Using VASP 6.6.1 and PBEsol, the work function of 13 films with (010) faces is calculated candidate by candidate until one reaches 4.47 eV within 0.05 eV.

Earlier calculations give the following values of mean nearest-neighbour distance for the candidates.

```
candidate      crystal structure                     film  mean nearest-neighbour distance (Å)
MgIn2(010)                  C2/m                    6.5 Å                                3.156
Ta2Se2O3(010)                  –  13 Å, Se at the surface                                2.108
WMo(010)                    Cmme                    8.9 Å                                2.658
RuGeO4(010)                 Cmmm                   12.7 Å                                1.885
YTaSi2(010)               Pmc2_1                    5.3 Å                                2.573
TaNbAsP(010)                Imm2                    6.8 Å                                2.497
Si4GeC(010)                   Cm                    5.4 Å                                2.041
ZrHfIn2(010)              P2_1/m                    8.2 Å                                2.879
IrWO5(010)                  Amm2                    9.8 Å                                1.880
TiGe2(010)                     –  11 Å, Ge at the surface                                2.594
GaNi2Bi(010)              Pmc2_1                    6.0 Å                                2.417
TiNbGe2(010)                Cmmm                    4.7 Å                                2.606
PtIrSi2(010)              P2_1/m                    5.3 Å                                2.352
```

To guide the choice, we use a trend from earlier results for films with (010) faces: those with a larger mean nearest-neighbour distance mostly have a smaller work function.

Starting with PtIrSi2(010), the calculation gives a work function of 4.90 eV. To bring the value down, YTaSi2(010) is calculated (mean nearest-neighbour distance 2.573 Å, larger): 3.47 eV. By a straight line through the two latest results, the target lies near a mean nearest-neighbour distance of 2.418 Å. Trying GaNi2Bi(010) (2.417 Å) gives 3.94 eV. In this exercise the search finds no crystal. The results so far, read with the guiding rule, narrow the mean nearest-neighbour distance of the wanted crystal to the range from 2.352 Å to 2.417 Å. No untried candidate has a value in that range. The best result, 4.90 eV, belongs to PtIrSi2(010).